The aim is a volume per atom of 34.015 Å³ (tolerance 0.080 Å³) for ZnCd2Te3 (P3m1), to be reached by adjusting the biaxial strain in the (0001) plane. All runs are carried out with VASP at the PBE level. No settings other than -3.6, -2.4, -1.2 and 0 % are available for runs.

The first run, at −3.6 %, gives 32.389 Å³. The current value being too low, the next setting is taken on the side indicated by the fact that stretching a crystal usually gives it more volume. At −2.4 %, 32.911 Å³ is found. A linear estimate from the last two results places the target near +0.1 %. The closest setting available is 0 %, which yields 33.967 Å³. The tolerance is met, and no further runs are needed. In all, three runs were made.